To determine the pressure at which GaBi (zinc blende) attains a maximum zone-centre phonon frequency without LO shift of 172 cm⁻¹, within 1 cm⁻¹, a series of PBE calculations was carried out in GPAW. Calculations are available only at 0, 1, 2 and 4 GPa, so the search is confined to these settings.

The search begins at 2 GPa, where the value is 184 cm⁻¹. To learn how the value responds, a second run at 0 GPa follows the first, too high, result. It gives 172 cm⁻¹. This is close enough to the target of 172 cm⁻¹, and the search ended after two runs.